Goal: find, among 14 crystals that contain oxygen, one with a shear modulus of 77 GPa (±4 GPa). Each candidate is calculated in turn with PBEsol in Quantum ESPRESSO.

Previous calculations provide the formation energy for each candidate, listed below.

| candidate | structure | formation energy (eV/atom) |
|---|---|---|
| NbRuO4 | Cmmm | -1.8920 |
| BaSrHfTiO6 | F-43m | -3.3494 |
| Li2SbPO6 | R-3 | -1.8304 |
| Rb2MgC2O6 | R-3m | -1.9522 |
| Li2PdO2 | Immm | -1.3921 |
| Ba2NaBrO6 | Fm-3m | -1.5040 |
| ZnO | zinc blende | -1.4649 |
| La2O3 | R-3 | -3.3858 |
| MgZnCd2O4 | P3m1 | -1.4922 |
| HfSiO4 | Cmmm | -3.0360 |
| Li2ZnGeO4 | C2/m | -1.8513 |
| TlNO3 | R3m | -0.6563 |
| BaCaSn2O6 | Fm-3m | -2.2261 |
| KNa3O2 | Pn-3m | -1.1152 |

Among crystals that contain oxygen, those with a higher formation energy have mostly had a lower shear modulus in earlier results. That guides which candidate to try.

Starting with BaCaSn2O6: 94 GPa. Since the value is too high, the next candidate is NbRuO4, whose formation energy is higher (-1.8920 eV/atom). Result: 79 GPa. So this one matches 77 GPa, and the search ends here.